**Search over pressure for a chosen mean nearest-neighbour distance of AlFe3 (Fm-3m)**

Which pressure brings the mean nearest-neighbour distance of AlFe3 (Fm-3m) to 2.453 Å, give or take 0.004 Å? The answer comes from PET-OMat-S calculations in UPET. Results are available for 0, 2.5, 5 and 10 GPa, and nowhere in between.

First, at 0 GPa: 2.480 Å. So far the result is too high, and pressure usually brings the atoms closer together. This points to 5 GPa as the next setting. It gives 2.444 Å. Results at 0 GPa and 5 GPa lie on either side of the target, so 2.5 GPa, lying between them, is next. It gives 2.464 Å. Neither 2.5 GPa nor 5 GPa gives a result within the tolerance, even though these neighbouring settings enclose the target of 2.453 Å. The better of the two is 5 GPa, at 2.444 Å. A linear estimate between them puts the target at about 3.9 GPa.